Our task is to find, among 11 crystals that contain arsenic, a crystal whose Debye temperature equals 58.16 K within 5.00 K. Calculations with CHGNet 0.3.0 in the chgnet package are carried out for one candidate at a time. The known values of the mean atomic mass for the candidates are given in the following table.

| candidate | mean atomic mass (u) |
|---|---|
| TlAs (zinc blende) | 139.65 |
| Sr3BiAs (Pm-3m) | 109.35 |
| AlAs (zinc blende) | 50.95 |
| BiAsO4 (Cmcm) | 57.98 |
| LiZnAs (half-Heusler) | 49.08 |
| AlAs (wurtzite) | 50.95 |
| Al2BAs3 (P3m1) | 48.26 |
| Ga2BAs3 (P3m1) | 62.50 |
| GaAs (wurtzite) | 72.32 |
| NbAs (I4_1md) | 83.91 |
| Fe3AsO7 (R3m) | 32.22 |

For crystals that contain arsenic, earlier results indicate that the Debye temperature is mostly lower where the mean atomic mass is higher. The choice of candidate is guided accordingly.

1. Starting with LiZnAs, we obtain 150.69 K.
2. The result exceeds the target. We therefore turn to NbAs, whose mean atomic mass is higher at 83.91 u, and obtain 253.36 K.
3. The rule of thumb fails for NbAs, whose result lies further from the target. Other factors besides the mean atomic mass must play a part. We continue the search. Since the value is too high, the next candidate should have a higher mean atomic mass. We choose TlAs (139.65 u), which gives 61.38 K.

The result matches the target of 58.16 K within the tolerance, so this is the crystal we were looking for.